The biaxial strain in the (010) plane at which the volume per atom of ZnAl4Ag2Pd (Amm2) reaches 15.766 Å³, within 0.010 Å³, is determined from WC calculations performed with SIESTA. The accessible settings were limited to -1.6, -0.8, 0, +0.8 and +1.6 %, and no intermediate values were considered.

At 0 %, a value of 15.674 Å³ is obtained. The value obtained so far was too low. Since stretching a crystal usually gives it more volume, the search was moved to +1.6 %, where 15.876 Å³ was obtained. The target is estimated at roughly +0.73 % by a straight line through the last two points. The calculation is performed at the nearest available setting, +0.8 %, giving 15.765 Å³. The result falls within the tolerance, and the search was terminated at this point.